Among 14 crystals that contain indium, I looked for one with an elastic constant C11 of 258.0 GPa (within 10.0 GPa), calculating candidates one by one with SevenNet-l3i5 in SevenNet.

For each candidate, the volume per atom from earlier calculations is as follows.

```
candidate     structure  volume per atom (Å³)
ScIn3        Cu3Au type                 23.34
Al3In2As3P2         R3m                 24.71
GaInSe3            R-3c                 25.11
AlGaIn2O6            R3                 11.21
GaInN2            P-4m2                 13.82
AlInS3              R32                 20.19
Na2InSn           F-43m                 27.26
Al2GaInN4          P3m1                 12.20
AlGaInN3           I4mm                 11.34
In4BiAsP2           R3m                 30.45
In2AsN            P-4m2                 21.54
GaInBiAs           P3m1                 31.96
AlIn4P5             R3m                 25.27
AlIn3Bi4          P-43m                 38.88
```

Among crystals that contain indium, a larger volume per atom has generally gone together with a lower elastic constant C11 in earlier results. The selection here is guided accordingly.

1. Starting with AlGaIn2O6, the result is 311.7 GPa.
2. That is too high, so the next candidate should have a larger volume per atom: GaInN2, at 13.82 Å³. It gave 258.4 GPa.

The result agrees with 258.0 GPa, which identifies this crystal as the one sought.